We want to know the thickness of a film with (001) faces for which the ionisation energy of AlN (rock salt) comes to 5.284 eV within 0.020 eV. Calculations with HSE06+D3(BJ), carried out in the unnamed code, will tell us. Before these calculations, all structures were relaxed with a different method, PBEsol. You are limited to the settings 4, 10.1, 16.2 and 22.2 Å, and no runs can be made at values in between.

At 16.2 Å, where we start, the calculation gives 5.348 eV. That is above the target, but one point is not enough to know in which direction to move. A second run at 4 Å gives 5.599 eV. This step took us the wrong way. On the other side, at 22.2 Å, the calculation gives 5.281 eV. This result is within the tolerance, which completes the search.

The table below lists every run described above, in the order in which it was carried out.

\begin{tabular}{lr}
\hline
thickness (Å) & ionisation energy (eV) \\
\hline
16.2 & 5.348 \\
4 & 5.599 \\
22.2 & 5.281 \\
\hline
\end{tabular}